We sought the strain along [001] under uniaxial stress at which the volume per atom of Fe5SiB2 (I4/mcm) reaches 9.93 Å³, within 0.01 Å³, using PBE calculations in GPAW 26.7.0. Runs are available at -0.75, 0, +0.75 and +1.5 % and at no other settings.

Starting at 0 %, we obtain 9.87 Å³.

Given that stretching a crystal usually gives it more volume, and that the value found so far is too low, the search continues at +1.5 %. The result there is 9.93 Å³.

As this falls within the tolerance, the search stops, having taken two runs in total.